Which of the crystals of space group I-42d has the wanted band gap

We have 8 crystals of space group I-42d and want one whose band gap is 1.4 eV, plus or minus 0.2 eV. One candidate at a time, we calculate it with G0W0@PBE in VASP 6.6.1. We took the structures as relaxed with PBEsol and then ran the calculations on them. We start with the mean atomic mass, which is known for all of them.

```
candidate  mean atomic mass (u)
NaPN2                      20.5
SiTe2                      94.4
SnO2                       50.2
MgSiP2                     28.6
ScInN2                     46.9
SiO2                       20.0
GeO2                       34.9
GeSe2                      76.9
```

The choice is guided by earlier results for crystals of space group I-42d, in which a higher mean atomic mass mostly came with a smaller band gap.

For the first run we take SnO2 and get 4.3 eV. We're over the target, so the next candidate should have a higher mean atomic mass. GeSe2 has 76.9 u, and it comes out at 2.4 eV. The linear estimate says a mean atomic mass of about 91.0 u. The best match left is SiTe2, with 94.4 u, and it comes out at 1.5 eV. This is close enough to the target of 1.4 eV, so the search can stop with this crystal.